Finding a crystal with a given electron affinity among films with (110) faces

This page records a search among 11 films with (110) faces for an electron affinity of 2.080 eV, with a tolerance of 0.200 eV. Each candidate is calculated in turn with r2SCAN in VASP. The band gap of each candidate is already known from earlier calculations and is listed below.

| candidate | crystal structure | film | band gap (eV) |
|---|---|---|---|
| InAs(110) | zinc blende | 6.5 Å | 0.723 |
| AlN(110) | zinc blende | 12.4 Å | 3.251 |
| TaCrO4(110) | I4_1md | 4.6 Å | 1.734 |
| ZnSiP2(110) | I-42d | 7.6 Å | 1.151 |
| Rb2SiF6(110) | Fm-3m | 9.2 Å | 7.630 |
| SnSiO4(110) | C222_1 | 15.3 Å | 3.263 |
| Sr2SeS(110) | P4/mmm | 6.2 Å | 3.091 |
| GaP(110) | zinc blende | 17.5 Å | 1.347 |
| RbKIBr(110) | P4/mmm | 3.5 Å | 4.764 |
| TiCoSb(110) | half-Heusler | 10.4 Å | 0.297 |
| Cs2PtF6(110) | Fm-3m | 6.3 Å | 3.253 |

Earlier results for films with (110) faces show that those with a larger band gap mostly have a smaller electron affinity, which guides the choice.

The search begins with SnSiO4(110), giving 5.418 eV. This is above the target, so we move to a crystal with a larger band gap, namely Rb2SiF6(110) (7.630 eV), which gives 0.888 eV. Since the value is too low, a crystal with a smaller band gap comes next. That is RbKIBr(110), at 4.764 eV, and it yields 1.126 eV. Outcome: no match. The band gap being sought should lie between 3.263 eV and 4.764 eV, judging by the results and the rule behind the search, yet no untried candidate has a band gap in that interval. The best we managed was 1.126 eV, for RbKIBr(110).